# A worked example: the mean nearest-neighbour distance of Zr2Hf3N5 (C2/m) as a function of the strain along [100] under uniaxial stress

In this example, the question is at which strain along [100] under uniaxial stress the mean nearest-neighbour distance of Zr2Hf3N5 (C2/m) reaches 2.2559 Å, within 0.0005 Å. To answer it, we run calculations with PBE in VASP. Before you choose, check which settings are available. The calculations exist only for -3, -2, -1 and 0 %.

At 0 %, the first run comes out at 2.2590 Å.

So far the value is too high. Since stretching a crystal usually moves its atoms apart, the next setting should lie on the side this points to, so we try -1 %. It gives 2.2560 Å.

Since this lies within the tolerance, no further runs are needed.